**Setting the volume per atom of Rh (fcc) with the biaxial strain in the plane normal to [001]: a worked example**

In this example we search for a value of the biaxial strain in the plane normal to [001]. At that value, the volume per atom of Rh (fcc) should be 13.85 Å³, give or take 0.04 Å³. We use PBE in the unnamed code for every run. Only the following settings can be chosen for a run: -2.5, -1.5, 0, +1, +1.5 and +3 %.

First we try 0 %. We obtain 14.07 Å³. The current value is too high. Here the physics helps, since stretching a crystal usually gives it more volume. The next setting is therefore -2.5 %. It gives 13.68 Å³. Let us use a straight line through the last two results. It suggests about -1.41 %. The closest setting we can run is -1.5 %. The result there is 13.83 Å³. The result is close enough to the target of 13.85 Å³. We can stop the search now.